We look for the share of Ge replaced by Si at which the density of ZrGe3O8 (P2/m) reaches 5.419 g/cm³ within 0.070 g/cm³, and answer this with rigid-ion Morse calculations in LAMMPS. The available settings are 0, 33.3, 66.7 and 100 %, and no others.

A first calculation at 66.7 % gives 4.979 g/cm³. The result falls short of the target, but one run alone does not indicate the direction. A second run at 33.3 % gives 5.459 g/cm³. The value falls within the tolerance, and the search concludes here.